The goal is a crystal with a band gap of 6.787 eV, within 0.200 eV, from a pool of 10 crystals that contain yttrium. Calculations with r2SCAN0, run in VASP 6.6.1, check the candidates one by one. The structures themselves come from an earlier relaxation with r2SCAN. The mean atomic masses of all candidates are known from the start:

```
candidate,mean atomic mass (u)
Li2YSbSe4 (P2/m),68
Y3InN4 (R-3m),55
Y6ScInN8 (P2/m),50
Y6ScBN8 (P2/m),44
Y2Ti2O7 (C2/m),35
Li2YSbTe2Se2 (P2/m),80
LuYScAlO6 (R3),43
Y6ScGaN8 (P2/m),48
YScSi2O7 (C2),27
Li2YSbTe4 (P2/m),92
```

Earlier results for crystals that contain yttrium show that those with a higher mean atomic mass mostly have a smaller band gap. This guides the choice of the next candidate. The first candidate is Y3InN4, with a band gap of 2.868 eV. Since the result is too low, the search turns to Y2Ti2O7, whose mean atomic mass is lower at 35 u. Its result is 6.718 eV. That matches the target of 6.787 eV within the tolerance, so the search ends with this crystal.